# GaAlN2 (P3m1): finding the biaxial strain in the (0001) plane for a given volume per atom

Target: a volume per atom of 11.19 Å³ for GaAlN2 (P3m1), within 0.05 Å³. Variable: biaxial strain in the (0001) plane. Method: PBEsol in VASP 6.6.1. Only the following settings are available: -3, -1.5, 0, +1.5 and +3 %.

The first run is at -1.5 %. It gives 10.68 Å³. Because stretching a crystal usually gives it more volume and the current value is too low, the next setting to try is 0 %. This yields 10.92 Å³. A straight line through the last two runs reaches the target at about +1.7 %. The nearest available setting is +1.5 %. It gives 11.16 Å³. The tolerance is met. The search stops here.

The runs described so far are listed below in order.

```
strain (%)  volume per atom (Å³)
-1.5                       10.68
0                          10.92
1.5                        11.16
```